# InS (single layer): finding the strain along the line at right angles to a shortest lattice vector under uniaxial stress that gives the wanted electron affinity

At what strain along the line at right angles to a shortest lattice vector under uniaxial stress does the electron affinity of InS (single layer) reach 4.44 eV, within 0.01 eV? We answer this with PBEsol calculations in GPAW. The calculations can be done at -1.5, -0.75, 0, +0.75 and +1.5 %. No other settings are available.

First run: at 0 %, we get 4.47 eV. That is too high. One run does not tell us which way to go, so we try a second setting, +1.5 %. It gives 4.53 eV. Using a straight line through the last two runs, we expect the target near -0.75 %. The closest setting is -0.75 %, and it gives 4.44 eV. That falls within the tolerance. We are done after three runs.